The pressure at which the lattice parameter b of Ba4NbInO8 (C2/m) reaches 4.053 Å, within 0.006 Å, is sought. It is determined by calculations with PBE in Quantum ESPRESSO. Runs are limited to the following settings: 0, 3, 6 and 12 GPa.

The initial run is carried out at 0 GPa and gives 4.176 Å. The current value being too high, the next setting is taken on the side indicated by the fact that pressure usually shortens the lattice parameters. At 6 GPa, 4.105 Å is found. The last two runs, joined by a straight line, put the target at roughly 10.4 GPa. The run is made at 12 GPa, the nearest available setting, and gives 4.050 Å. With this result inside the tolerance, the search is complete after three runs.